### The Young's modulus of crystals that contain molybdenum and the search for a specified value

Which of 13 crystals that contain molybdenum has a Young's modulus of 87.84 GPa, to within 1.00 GPa? To answer this, candidates are calculated one after another with MACE-MPA-0+D3(BJ) in MACE. The table below lists the mean nearest-neighbour distance of the candidates, taken from earlier calculations.

```
candidate	structure	mean nearest-neighbour distance (Å)
WMoTe2S2	P-6m2	2.57
Mo3SeS5	Cm	2.42
Mo2TeS3	Imm2	2.46
W3MoTe3SeS4	Pm	2.50
WMoSe4	P-6m2	2.54
Mo4Te2SeS5	Cm	2.47
Mo4Te6SeS	Pm	2.62
WMoTeSe3	P2/m	2.57
W2Mo2SeS7	Pm	2.41
WMoSe3S	P3m1	2.49
W3MoTe3Se5	Pm	2.58
WMo2Se6	Cm	2.53
MoTeSe	P6_3mc	2.60
```

The choice of candidates is guided by earlier results for crystals that contain molybdenum, in which a larger mean nearest-neighbour distance mostly accompanies a lower Young's modulus.

The first candidate is Mo4Te6SeS, with a calculated Young's modulus of 59.51 GPa. The value is below the target. A smaller mean nearest-neighbour distance is therefore sought, and WMoSe3S (2.49 Å) is calculated next, giving 87.78 GPa. The search among the crystals is therefore complete, with this crystal meeting the target of 87.84 GPa.